The question in this section is which of 15 crystals of four elements has a mean nearest-neighbour distance of 3.085 Å, to within 0.030 Å. The mean nearest-neighbour distance was calculated one candidate at a time with PET-OMAD-S in UPET 0.3.1.

The following table lists the known mean atomic mass of each candidate.

```json
[
  {"candidate": "YScNi2Bi2", "structure": "P-4m2", "mean atomic mass (u)": 112},
  {"candidate": "Sc2AlInN4", "structure": "R-3m", "mean atomic mass (u)": 36},
  {"candidate": "ScSbTe2S", "structure": "Cm", "mean atomic mass (u)": 91},
  {"candidate": "LiHf2BiO6", "structure": "P4/mmm", "mean atomic mass (u)": 67},
  {"candidate": "BaLaAl2Si2", "structure": "P6/mmm", "mean atomic mass (u)": 64},
  {"candidate": "Sr2HfTiO6", "structure": "P4/mmm", "mean atomic mass (u)": 50},
  {"candidate": "Mg3CdSe2S2", "structure": "P3m1", "mean atomic mass (u)": 51},
  {"candidate": "Cs4SnTe3S", "structure": "R3m", "mean atomic mass (u)": 118},
  {"candidate": "Al2Ga2Se3S3", "structure": "Cm", "mean atomic mass (u)": 53},
  {"candidate": "ZrZnCu2S4", "structure": "I-42m", "mean atomic mass (u)": 51},
  {"candidate": "LiYAuP2", "structure": "Pmmm", "mean atomic mass (u)": 71},
  {"candidate": "Al3GaP2N2", "structure": "P3m1", "mean atomic mass (u)": 30},
  {"candidate": "Ge4TeSeS2", "structure": "Cm", "mean atomic mass (u)": 70},
  {"candidate": "Si8Ge6SnC", "structure": "Cm", "mean atomic mass (u)": 49},
  {"candidate": "AlGaCu2Se4", "structure": "P222_1", "mean atomic mass (u)": 67}
]
```

Earlier results for crystals of four elements show that those with a higher mean atomic mass mostly have a larger mean nearest-neighbour distance, and this was used to guide the choice of candidates.

1. For the first candidate, Ge4TeSeS2, the mean nearest-neighbour distance is 2.565 Å.
2. As this is too low, a crystal with a higher mean atomic mass was needed, and Cs4SnTe3S, at 118 u, gives 3.075 Å.

As this falls within the tolerance, this crystal is the one sought, and no further crystals were examined.